For HfCo2Si2 (I4/mmm), the biaxial strain in the (001) plane is changed until the mean nearest-neighbour distance is 2.3535 Å, within 0.0020 Å. All runs are done with PBEsol in VASP. Only the values -2.4, -1.2, 0, +1.2 and +2.4 % can be sampled in the calculations.

A first run at 0 % yields 2.3418 Å. The last value was too low. It is known that stretching a crystal usually moves its atoms apart. This points to +1.2 % as the next setting. The run gave 2.3527 Å. At +1.2 %, the value is 2.3527 Å. This meets the target of 2.3535 Å. The search took two runs.